For SiSn (Cm), the share of Si replaced by Pb is sought at which the density equals 4.6 g/cm³ to within 0.1 g/cm³. The density is calculated with PBEsol using VASP. It should be recorded that runs were possible at 0, 25, 50, 75 and 100 % and at no other settings.

The initial run at 100 % returned 7.1 g/cm³. Because the first run was made at the extreme setting and its result was too high, the search can proceed in one direction only. The run at 50 % followed and gave 6.1 g/cm³. The target was approached but not reached. The next run was therefore made further along, at 25 %, and it gave 5.4 g/cm³. The direction was correct but the step too small. Continuing to 0 % gave 4.6 g/cm³. The target is thus met within the tolerance, and the search concludes.